I want the mean nearest-neighbour distance of TaWCN (Pmm2) to come to 2.2024 Å, within 0.0008 Å, and I search for the strain along [001] under uniaxial stress that achieves this with PET-OMat-S calculations in UPET 0.3.1. For this exercise, runs are possible at -1.5, 0, +1.5 and +3 % only.

My first run, at +1.5 %, gives 2.2131 Å. With the value too high, I look at what we know: stretching a crystal usually moves its atoms apart. This points me to 0 %, and that run gives 2.2081 Å. The linear estimate from the last two runs is about -1.7 %. I use -1.5 %, the nearest available setting, which gives 2.2019 Å. That is close enough to 2.2024 Å, and the search ends.